Using PBEsol in the unnamed plane-wave code, we calculate the minimum direct gap of 9 crystals of space group Cmcm that contain oxygen one by one until a value of 4.99 eV, within 0.10 eV, turns up.

The candidates and their formation energy, as found in earlier calculations, are these:

| candidate | formation energy (eV/atom) |
|---|---|
| BaBiIO2 | -1.95 |
| CaSeO4 | -1.73 |
| CaNiO2 | -1.90 |
| Na2CrO4 | -1.97 |
| SrO2 | -1.95 |
| MgSiO3 | -2.70 |
| BiPO4 | -2.01 |
| Cs2PbO3 | -1.26 |
| CaPtO3 | -1.68 |

Among crystals of space group Cmcm that contain oxygen, a higher formation energy has mostly gone with a smaller minimum direct gap in earlier results, and this guides which candidate we try.

For CaSeO4, the first crystal calculated, the minimum direct gap is 4.18 eV.

Because the result is too low, BaBiIO2 is calculated next. Its formation energy of -1.95 eV/atom is lower, and it yields 3.20 eV.

This step, to BaBiIO2, went against the expected trend and away from the target. So the formation energy is only part of the picture, and the search continues. Because the result is too low, BiPO4 is calculated next. Its formation energy of -2.01 eV/atom is lower, and it yields 4.07 eV.

That's too low, so next is a crystal with a lower formation energy: MgSiO3, at -2.70 eV/atom. It gives 4.95 eV.

The result is close enough to 4.99 eV, so we have found the crystal we were after.